### The biaxial strain in the (010) plane that gives AgHgAsS3 (Cc) a chosen in-plane stress

The task is to find a biaxial strain in the (010) plane for AgHgAsS3 (Cc). At that biaxial strain in the (010) plane, the in-plane stress should be 0.818 GPa, within 0.080 GPa. Calculations with PBE in VASP answer this. The settings at which a calculation may be performed are restricted to -1.6, -0.8, +0.8 and +1.6 %.

A first calculation at +0.8 % gives 0.412 GPa. So far the result was too low. It is known that more stretching needs more tensile stress. That pointed to +1.6 % as the next setting. The run gave 0.809 GPa. The search ends at +1.6 %. The value there is 0.809 GPa, which meets the target.